Runs with PBEsol in CP2K are used to locate the biaxial strain in the (0001) plane at which the density of states near the Fermi level of ZnCdW2O6 (R32) equals 0.414 states/eV per atom, within 0.004 states/eV per atom. Settings that can be run are limited to -4.5, -3, -1.5 and 0 %.

At 0 % the first run gives 0.394 states/eV per atom. The starting setting was the end of the available range, and its value was too low. The search can move in one direction only. Next: -1.5 %, giving 0.415 states/eV per atom.

That meets the target 0.414 states/eV per atom within tolerance. Search stopped after two runs. For exactly 0.414 states/eV per atom, interpolation gives about -1.43 %.